The aim is to find, among 11 films with (110) faces, a crystal with an ionisation energy of 6.510 eV, allowing 0.090 eV. Calculations with r2SCAN in the unnamed plane-wave code are done for one candidate after another.

The band gap of every candidate is already known from earlier calculations and is collected below.

```
candidate	crystal structure	film	band gap (eV)
Ba2FeBiO6(110)	Fm-3m	5.8 Å	1.207
SrF2(110)	fluorite	6.1 Å	6.061
MgVO3(110)	Cmcm	14.0 Å	1.361
GaN(110)	zinc blende	11.3 Å	1.933
ScInN2(110)	P4/mmm	4.5 Å	0.280
TiPtGe(110)	half-Heusler	4.2 Å	0.234
Sr2SnO4(110)	Cmce	7.8 Å	2.946
InAs(110)	zinc blende	15.1 Å	0.780
IrO2(110)	I4_1/amd	5.5 Å	0.331
Sn(110)	diamond	9.5 Å, H-capped	0.783
Y2Si2O7(110)	C2/m	10.8 Å	4.857
```

Among films with (110) faces, a larger band gap has mostly gone together with a higher ionisation energy in earlier results, and the search makes use of this.

A first calculation on IrO2(110) yields 5.795 eV. That falls short of the target, which points to a larger band gap. The next candidate is GaN(110) (1.933 eV), and it yields 5.918 eV. As the value is too low, the next candidate should have a larger band gap. For Sr2SnO4(110), with 2.946 eV, the calculation gives 5.140 eV. For Sr2SnO4(110), the value moved the wrong way despite its band gap, which shows that other factors play a part. The search goes on. Being below the target, this result leads us to SrF2(110), which has a larger band gap of 6.061 eV. The calculation returns 6.608 eV. Being above the target, this result leads us to Y2Si2O7(110), which has a smaller band gap of 4.857 eV. The calculation returns 6.517 eV. Since this result falls within the tolerance, this is the crystal that was sought, found after five runs.